**Searching crystals of three elements for a target longitudinal speed of sound**

Among 13 crystals of three elements, I want one whose longitudinal speed of sound is 3.84 km/s, within 0.20 km/s. I run rev-vdW-DF2 in CP2K, one candidate after another.

Earlier calculations give the mean nearest-neighbour distance of each candidate:

| candidate | mean nearest-neighbour distance (Å) |
|---|---|
| CdPbS2 (C2/m) | 2.75 |
| SrSnO3 (cubic perovskite) | 2.23 |
| CaGeO3 (cubic perovskite) | 2.05 |
| ScInN2 (P3m1) | 2.12 |
| Ti3InC (Pm-3m) | 2.29 |
| Ge2SeS (Pm) | 2.58 |
| Sc3InC (Pm-3m) | 2.45 |
| ZrTaC2 (R-3m) | 2.26 |
| Al3SbAs2 (Imm2) | 2.51 |
| GaAlN2 (P-4m2) | 1.92 |
| Sc3GaC (Pm-3m) | 2.41 |
| LaSnPb2 (P4/mmm) | 3.50 |
| ZrTiC2 (P4/mmm) | 2.26 |

Previous results for crystals of three elements link mean nearest-neighbour distance and longitudinal speed of sound. Those with a larger mean nearest-neighbour distance mostly have a lower longitudinal speed of sound, and I choose on that basis.

I start with ScInN2. Its longitudinal speed of sound comes out at 6.16 km/s. Too high. Moving to a larger mean nearest-neighbour distance, the next choice is Al3SbAs2 (2.51 Å), which yields 5.33 km/s. The result is above the target, so the next pick has a larger mean nearest-neighbour distance. That is CdPbS2, with 2.75 Å, and it gives 3.82 km/s. That matches 3.84 km/s, so the search ends here.